I have 12 films with (11-20) faces that contain germanium to choose from and want one with a work function of 4.2 eV, within 0.1 eV. The work function is calculated with r2SCAN in the unnamed code, candidate by candidate. The table shows the mean nearest-neighbour distance of the candidates, taken from earlier calculations.

```
candidate             crystal structure                     film  mean nearest-neighbour distance (Å)
LaCo2Ge(11-20)                     R-3m                    8.1 Å                               2.4298
Si13Ge2C5(11-20)                      –   8 Å, Ge at the surface                               1.9995
Si3Ge4C(11-20)                      R3m                    9.4 Å                               2.2116
SrAlGe(11-20)                         –  11 Å, Al at the surface                               2.7588
CoNiSi3Ge(11-20)                      –   8 Å, Co at the surface                               2.3207
NbGe2(11-20)                     P6_222                   10.7 Å                               2.6400
Sr5Al3Cu2Ge5(11-20)                   –  11 Å, Cu at the surface                               2.6514
SnGeSiC(11-20)                      R3m                    9.4 Å                               2.0527
CoNi2IrSi6Ge2(11-20)                  –   8 Å, Ir at the surface                               2.3388
Si2GeC(11-20)                      P3m1                    5.1 Å                               1.9785
V2Ru3Ge2(11-20)                     R3m                    6.2 Å                               2.4653
CdGeAsP(11-20)                      R3m                    6.1 Å                               2.4103
```

Among films with (11-20) faces that contain germanium, a larger mean nearest-neighbour distance mostly goes with a smaller work function, as earlier results show. This tells me which candidate to try.

First I calculate CoNi2IrSi6Ge2(11-20), which gives 5.0 eV.

To bring the value down, I go to a crystal with a larger mean nearest-neighbour distance: NbGe2(11-20) (2.6400 Å). It gives 4.2 eV.

That matches the target of 4.2 eV, and I stop after two runs.